The objective was a mean nearest-neighbour distance of 2.1987 Å (tolerance 0.0020 Å) for ZrHfMo2N4 (Pmm2), adjusted through the biaxial strain in the (001) plane. Runs were done in VASP with r2SCAN. The available runs covered -2, -1, 0, +1 and +2 %, and nothing in between or beyond.

The search started at +2 %, which gave 2.2193 Å. The last result was too high. The next setting, 0 %, was chosen on the side indicated by the fact that stretching a crystal usually moves its atoms apart. It gave 2.2082 Å. A straight line through the last two runs reached the target at about −1.7 %. The nearest available setting was −2 %, which gave 2.1876 Å. A straight-line estimate through the last two results gave roughly −0.9 %. Rounded to the nearest available setting, −1 %, this yielded 2.1988 Å. That value lay within the tolerance, and the search was closed.